Target: a formation energy of -0.59 eV/atom, give or take 0.10 eV/atom. Candidates: 10 crystals that contain hafnium. Method: LDA in SIESTA, one crystal per run. The table lists the mean nearest-neighbour distance of every candidate, taken from earlier calculations.

| candidate | structure | mean nearest-neighbour distance (Å) |
|---|---|---|
| HfCdO3 | R3c | 2.0629 |
| HfTa2NbC4 | R3m | 2.2168 |
| Hf2TiNiSi4 | Pm | 2.4226 |
| Hf2In2O7 | C2/m | 1.9773 |
| Sr2HfRuO6 | P4/mbm | 2.0945 |
| Zr3HfSe8 | P-3m1 | 2.6533 |
| ScHfW2Mo2 | Imm2 | 2.7836 |
| HfCoB | P-62m | 2.2839 |
| Hf4ZnSn | C2/m | 2.8759 |
| HfNbO4 | P2_1 | 2.0462 |

Among crystals that contain hafnium, a larger mean nearest-neighbour distance has mostly gone with a higher formation energy in earlier results, so the search uses that.

Starting with Hf2In2O7, we get a formation energy of -2.82 eV/atom. The value falls short. A larger mean nearest-neighbour distance should help, so Hf2TiNiSi4, at 2.4226 Å. It gives -0.63 eV/atom. That fits, so the search stops with this crystal after two runs.